Here we have 8 crystals that contain nitrogen. We want one whose mean nearest-neighbour distance is 2.261 Å, give or take 0.030 Å. The runs use LDA in SIESTA 5.4.2, one candidate at a time.

For each candidate we already know the mean atomic mass:

| candidate | mean atomic mass (u) |
|---|---|
| YSc3In2N6 (C2/m) | 44.79 |
| Al2Ga2PN3 (Cm) | 33.30 |
| YSc3In2P2N4 (C2/m) | 47.62 |
| Li2N3 (C2/m) | 11.18 |
| Ga2PN (P4/mmm) | 46.11 |
| MgN2 (I4/mmm) | 17.44 |
| TaNO (C2/m) | 70.32 |
| CrW2CN2 (Amm2) | 76.62 |

Earlier results hold a useful hint for crystals that contain nitrogen. Those with a higher mean atomic mass tend to have a larger mean nearest-neighbour distance. So the mean atomic mass guides the search.

1. We start with Al2Ga2PN3. The result is 1.969 Å.
2. This is too low. So we pick a crystal with a higher mean atomic mass: YSc3In2P2N4, with 47.62 u. It gives 2.274 Å.

So this is the crystal we were looking for.